The aim is to find the pressure at which the mean nearest-neighbour distance of Hf3C2 (P6_3/mmc) reaches 2.243 Å, to within 0.001 Å. The mean nearest-neighbour distance is calculated with SevenNet-0 in SevenNet. Calculations are available only at the following settings: 0, 1.5, 3 and 6 GPa.

The search begins at 3 GPa, which gives 2.239 Å.

As the result to date is too low, and because pressure usually brings the atoms closer together, the search moves to 0 GPa. This gives 2.246 Å.

A linear estimate based on the last two runs gives about 1.3 GPa. Taking the nearest available setting, 1.5 GPa, the result is 2.243 Å.

The result agrees with the target of 2.243 Å within the tolerance, so the search stops here.

For reference, the runs described above are tabulated here in the order in which they were performed.

| pressure (GPa) | mean nearest-neighbour distance (Å) |
|---|---|
| 3 | 2.239 |
| 0 | 2.246 |
| 1.5 | 2.243 |